Looking for the right effective hole mass among crystals that contain hydrogen

There are 15 crystals that contain hydrogen to choose from, and the target is an effective hole mass of 1.8 mₑ, within 0.1 mₑ. Each candidate gets its own r2SCAN calculation in VASP.

Earlier calculations already give the minimum direct gap of each candidate, as the table shows.

| candidate | minimum direct gap (eV) |
|---|---|
| MnHO2 (P2_1/c) | 1.42 |
| Cs2HI (P4/mbm) | 3.39 |
| Li2HCl (R-3m) | 4.69 |
| CaMgHN (I-4m2) | 2.26 |
| Hg2SiH2O5 (Imm2) | 1.48 |
| LuGe3H3O6 (R3m) | 2.56 |
| InHO2 (Pmn2_1) | 2.54 |
| Lu2H2C (I-4m2) | 1.63 |
| ZnH2SO5 (P-1) | 5.18 |
| BaPH (R3m) | 1.49 |
| Y2H2C (I-4m2) | 1.53 |
| LaHS (P4/nmm) | 0.41 |
| SrAsH (R3m) | 1.99 |
| Mg2SiH2O5 (Imm2) | 5.34 |
| Cs2PtH3F3 (Fmm2) | 3.19 |

Previous results offer a hint for crystals that contain hydrogen: where the minimum direct gap is larger, the effective hole mass is mostly larger too.

First up is Li2HCl, with a result of 0.9 mₑ. Below the target, then. Next in line is Mg2SiH2O5, chosen for its larger minimum direct gap of 5.34 eV, and it gives 6.7 mₑ. By a linear estimate from the last two results, the target lies near a minimum direct gap of 4.79 eV. The closest remaining candidate is ZnH2SO5, at 5.18 eV, which yields 1.8 mₑ. This is the crystal the search was looking for, found after three runs.